Our aim was to tune the share of Ti replaced by Nb until the lattice parameter c of ZrTi2 (P-6m2) came within 0.007 Å of 2.864 Å. All runs were done in GPAW with r2SCAN. Our choice was restricted to the settings we could actually run, which were 0, 25, 50, 75 and 100 %.

At 75 %, the result is 2.805 Å.

Since this is too low and we do not yet know which way the value changes, we also ran 25 %, which gives 2.895 Å.

Following a straight line through the two latest points, the target should be at roughly 42 %. At 50 %, the closest setting available, we get 2.863 Å.

We stopped here, since this result is within the tolerance. In total the search took three runs.